## Finding the thickness of a film with (001) faces that gives WGe (P2_13) the wanted surface energy

The question addressed here is at which thickness of a film with (001) faces the surface energy of WGe (P2_13) reaches 1.682 J/m², within 0.008 J/m², and calculations with SIESTA at the PBE level are used to answer it. Only the settings 5, 7.5, 10 and 12.5 Å are accessible to the calculations, which restricts the comparison to these points.

A calculation at 10 Å provides the starting value of 1.704 J/m². This value is too high, and since a single run cannot show which direction to take, a second run is made at 7.5 Å, giving 1.684 J/m². The result is therefore close enough to the target, and the search concluded after two runs.